**Crystals that contain tantalum: selection of a candidate by shear modulus**

The task is to identify which of 9 crystals that contain tantalum has a shear modulus of 53.33 GPa, within 3.00 GPa. The shear modulus is calculated with HISS in the unnamed code, one candidate at a time. The mean nearest-neighbour distance of each candidate is known from earlier calculations and is listed below.

| candidate | mean nearest-neighbour distance (Å) |
|---|---|
| ZrTa2SiC4 (P3m1) | 2.003 |
| TaNb5 (F-43m) | 2.845 |
| TaNb (R-3m) | 2.819 |
| Ta5Nb (R-3m) | 2.806 |
| TaV3C4 (Pm-3m) | 2.100 |
| TaPd (R-3m) | 2.827 |
| TaPd (P4/nmm) | 2.679 |
| TaW2Mo (Heusler) | 2.753 |
| HfTa2SiC4 (P3m1) | 2.004 |

For crystals that contain tantalum, earlier results indicate that the shear modulus is mostly lower where the mean nearest-neighbour distance is larger. This trend is used to choose the next candidate.

Starting with ZrTa2SiC4, one obtains a shear modulus of 70.56 GPa.

The value is above the target. A larger mean nearest-neighbour distance is therefore sought, and TaV3C4 (2.100 Å) is calculated next, giving 261.94 GPa.

The value obtained for TaV3C4 runs counter to the rule of thumb and lies further from the target. Other influences besides the mean nearest-neighbour distance are thus at work, and the search goes on. As the result exceeds the target, the next candidate should have a larger mean nearest-neighbour distance. TaNb5, at 2.845 Å, is chosen and yields 52.76 GPa.

Accordingly, this is the crystal sought, and the search is concluded.